Locating a target electron affinity for CaClF (P6_3/mmc) by scanning the thickness of a film with (11-20) faces

The target is an electron affinity of 1.182 eV (within 0.010 eV) for CaClF (P6_3/mmc). Calculations with r2SCAN in the unnamed code locate the required thickness of a film with (11-20) faces. Runs are available at 3.9, 5.9, 7.9 and 9.8 Å and at no intermediate values.

The first run, at 3.9 Å, gives 2.222 eV.

Here the first setting, taken from one end of the range, gave too high a result. Consequently, the search moves to 7.9 Å, which gives 1.187 eV.

This value is within the tolerance, and the search stops here after two runs.